Finding the pressure that gives Hf4Mo2BN (P-3m1) a chosen lattice parameter a

The aim is to find the pressure at which Hf4Mo2BN (P-3m1) has a lattice parameter a of 3.11 Å, to within 0.01 Å. Each trial setting is calculated with PBE using VASP. Runs are available at 0, 4, 8 and 16 GPa and at no other settings.

The search opens with a run at 0 GPa, which gives 3.19 Å.

The value obtained so far is too high. Since pressure usually shortens the lattice parameters, the next run uses 4 GPa, which gives 3.17 Å.

From the last two results, a linear estimate places the target at roughly 16.0 GPa. The run at 16 GPa, the nearest available setting, yields 3.11 Å.

With this result inside the tolerance, we stop after three runs.

The following table gathers the runs described above, kept in the order in which they were done.

<table>
<tr><th>pressure (GPa)</th><th>a (Å)</th></tr>
<tr><td>0</td><td>3.19</td></tr>
<tr><td>4</td><td>3.17</td></tr>
<tr><td>16</td><td>3.11</td></tr>
</table>